In this section, the pressure was sought at which the density of states at the Fermi level of SrSc2NbO6 (R32) reached 0.562 states/eV per atom to within 0.005 states/eV per atom. The runs were made with r2SCAN+SOC in the unnamed plane-wave code. No settings other than 0, 1.5, 3, 4.5 and 6 GPa could be used for the runs.

The value obtained in the first run, at 0 GPa, was 0.494 states/eV per atom. A value that was too low came from the first run, which had used the outermost setting. This left settings on a single side, and the run with 1.5 GPa that came next gave 0.532 states/eV per atom. A straight line through the two most recent runs met the target at roughly 2.7 GPa. Since 3 GPa was the nearest available setting, it was taken next. It gave 0.561 states/eV per atom. The run at 3 GPa, with 0.561 states/eV per atom, met the target. In all, three runs had been made.